A crystal with a chosen density, picked from crystals that contain carbon

Question: which of 12 crystals that contain carbon has a density of 12.9 g/cm³, within 0.3 g/cm³? The density is calculated with LDA in GPAW, one candidate at a time.

For every candidate, the mean atomic mass is already known. It is listed below.

```
candidate           mean atomic mass (u)
Ta2NbC3 (P-3m1)                     81.8
TiSiC2 (P6_3mc)                     25.0
Si4Ge3Sn2C3 (P3m1)                  50.3
Hf4BC3 (Pm-3m)                      95.1
TiAlWC (P-6m2)                      67.7
SiGe3C4 (P-43m)                     36.8
ZrSiC2 (P6_3mc)                     35.8
Si7PbC8 (P3m1)                      31.2
ZrTaC2 (P-6m2)                      74.0
Mn3GaC (Pm-3m)                      49.3
TaNbVC3 (P3m1)                      60.1
NbSiC2 (P-4m2)                      36.3
```

Earlier results for crystals that contain carbon show that a higher mean atomic mass mostly goes with a higher density. This guides the choice. Run 1 is SiGe3C4. Its density comes out as 5.4 g/cm³. This is too low. The next candidate is Hf4BC3, whose mean atomic mass is higher, at 95.1 u. It gives 12.8 g/cm³. Result: Hf4BC3, with 12.8 g/cm³. This meets the target.